For TeI2 (rutile), the pressure is varied until the band gap reaches 1.12 eV within 0.03 eV, with each run calculated by HSE06@PBE in GPAW. The crystal structures had been relaxed with PBE+D3(BJ) before these calculations. The choice is limited to 0, 0.5, 1 and 2 GPa, because runs were possible only at these settings.

We start at 0.5 GPa, which gives 0.90 eV. This is too low, and one run does not show which way to go, so a second run is made at 1 GPa. It gives 0.73 eV.

A linear estimate from the last two runs puts the target at about -0.15 GPa, so the next run is at 0 GPa, the nearest setting available. It gives 1.11 eV. This meets the target within the tolerance, which ended the search.